# The pressure that gives TiSiO4 (F-43m) a chosen band gap

At what pressure does TiSiO4 (F-43m) have a band gap of 4.026 eV, within 0.010 eV? BLYP runs in SIESTA are used to find out. Runs are possible only at 0, 2, 4 and 6 GPa.

Starting at 0 GPa yields 3.927 eV. Already at an end of the range, the first run gave a value that is too low. That leaves settings on one side only. Next is 2 GPa, which gives 4.023 eV. That is within the tolerance of the target, so the search ends.